For GaAs (zinc blende), what share of Ga replaced by Al gives a density of 4.3 g/cm³ within 0.1 g/cm³? Calculations with PBE, done in GPAW 26.7.0, will tell us. Keep in mind that the search is limited to the settings 0, 25, 50, 75 and 100 %, because runs can only be carried out at these.

The first run, at 100 %, gives 3.6 g/cm³. We started at the edge of the range of settings. That result was too low, which left only the settings on one side as candidates. Of these, 75 % came next, with a result of 3.9 g/cm³. The last two runs define a straight line, and it meets the target at about 42 %. Since 50 % is the nearest setting we can use, we run there and find 4.3 g/cm³. That is close enough to the target of 4.3 g/cm³, and no further runs were needed. In total the search took three runs.

The table below lists every run described above, in the order in which it was made.

| share replaced (%) | density (g/cm³) |
|---|---|
| 100 | 3.6 |
| 75 | 3.9 |
| 50 | 4.3 |